**Selecting from crystals that contain barium a crystal of given minimum direct gap**

The question here is which of 9 crystals that contain barium has a minimum direct gap of 5.21 eV, within 0.09 eV. The minimum direct gap is calculated with RS-DDH in VASP, for one candidate at a time. The crystal structures used here had been relaxed beforehand with r2SCAN. What is known in advance is the mean atomic mass of each candidate, set out below.

| candidate | mean atomic mass (u) |
|---|---|
| Ba3PtO4 (I4/mmm) | 84 |
| BaTiO3 (Amm2) | 47 |
| Ba2GeO4 (I4/mmm) | 59 |
| Ba2HfTiO6 (P4/mmm) | 60 |
| Ba2ZrO4 (I4/mmm) | 61 |
| Ba3PdO4 (I4/mmm) | 73 |
| Ba2PbO4 (I4/mmm) | 78 |
| BaSrTe2 (R-3m) | 120 |
| Ba2HfO4 (I4/mmm) | 74 |

Earlier results for crystals that contain barium show that those with a higher mean atomic mass mostly have a smaller minimum direct gap. This guides the choice among the candidates.

The first candidate is Ba2PbO4, whose minimum direct gap comes out as 3.55 eV. To raise the result, a crystal with a lower mean atomic mass is chosen, namely Ba2GeO4 at 59 u, and it yields 5.23 eV. That agrees with 5.21 eV within the tolerance, so this crystal is the one we were looking for.